**SiC (zinc blende): setting the band gap with the thickness of a hydrogen-capped film with (110) faces**

Using HSE06@PBE in GPAW, we look for the thickness of a hydrogen-capped film with (110) faces that brings the band gap of SiC (zinc blende) to 2.771 eV, with a tolerance of 0.040 eV. All calculations start from crystal structures relaxed with PBEsol. The available settings are limited to 6.2, 9.3, 12.3 and 15.4 Å.

At 15.4 Å, the first calculation yields 2.607 eV. The first run already used a setting at one end of the range, and its result came out too low. That leaves only the settings on one side, so the next run uses 12.3 Å, which gives 2.745 eV. This lies within the tolerance around the target of 2.771 eV, and the search stops after two runs.